The biaxial strain in the (0001) plane is varied until the band gap of LiGaS2 (P-3m1) comes to 1.23 eV, within 0.02 eV. The runs use PBEsol in GPAW 26.7.0. The available settings are -3, -1.5, 0, +1.5 and +3 %, and no others can be run.

At −1.5 %, the first value is 1.36 eV. That is too high. One run does not show which way to go, so a second run is made at +1.5 %. It gives 1.56 eV. By a linear estimate from the last two runs, the target lies at about −3.5 %. The next run uses the nearest setting, −3 %, and gives 1.22 eV. That meets the target within the tolerance, so the search finishes with three runs.